For LuScSi2O7 (C2), which biaxial strain in the (001) plane brings the volume per atom to 11.90 Å³, within 0.04 Å³? We calculate it with MACE-MPA-0, using MACE. The settings we can actually compute are -3, -1.5, 0, +1.5 and +3 %, and no others.

The first run, at +3 %, gives 12.62 Å³. We are too high at the moment. We know that stretching a crystal usually gives it more volume. That points to 0 %, which gives 12.26 Å³. From the last two runs, a straight line gives about −3.0 %. Closest available is −3 %, which gives 11.89 Å³. That is inside the tolerance. No further runs are needed.